**On the pressure needed for a given band gap in MgGeN2 (P3m1)**

Calculations with LDA in GPAW are used to find at which pressure the band gap of MgGeN2 (P3m1) comes to 0.35 eV, within 0.01 eV. Structural relaxation preceded these calculations and was done with PBEsol. Runs could be performed at 0, 2, 4, 6 and 8 GPa and at no other settings.

At 0 GPa, the first run yields 0.15 eV.

With the first run placed at the extreme end of the range and its result too low, the search could only move in one direction. 4 GPa was therefore tried next, giving 0.29 eV.

On a straight line through the two latest results, the target falls at about 5.7 GPa, and the run at 6 GPa, the nearest available setting, gives 0.36 eV.

The result falls within the tolerance, which concluded the search.